# Searching among crystals of space group P-1 for a given formation energy

The question is which of 11 crystals of space group P-1 reaches a formation energy of -2.5842 eV/atom, within 0.1000 eV/atom. We answer it by calculating one candidate after the other with PBEsol in VASP. For each candidate, the table lists the mean nearest-neighbour distance from earlier calculations.

| candidate | mean nearest-neighbour distance (Å) |
|---|---|
| La3CI5 | 2.7706 |
| SrCdAs2O7 | 1.8277 |
| AlAgPt2F12 | 1.8971 |
| RuSb4 | 2.6280 |
| TaVSe5 | 2.4352 |
| TiTa2NbO8 | 2.0053 |
| TaVO5 | 1.8005 |
| MgAl4 | 2.8437 |
| TaVS5 | 2.2507 |
| HfTa2WO8 | 2.0182 |
| HfTaW2O8 | 1.9963 |

Among crystals of space group P-1, a larger mean nearest-neighbour distance has mostly gone together with a higher formation energy in earlier results, and this guides our choice.

Starting with HfTaW2O8, we obtain -2.4649 eV/atom. This is too high, so we turn to a crystal with a smaller mean nearest-neighbour distance: AlAgPt2F12, whose mean nearest-neighbour distance is 1.8971 Å. It gives -1.8209 eV/atom. The value for AlAgPt2F12 lies further from the target, which the rule of thumb did not predict. So the mean nearest-neighbour distance is not all that matters, and we go on. Since we are above the target, we choose a crystal with a smaller mean nearest-neighbour distance. TaVO5, at 1.8005 Å, gives -2.5955 eV/atom. This crystal meets the requirement, which completes the search.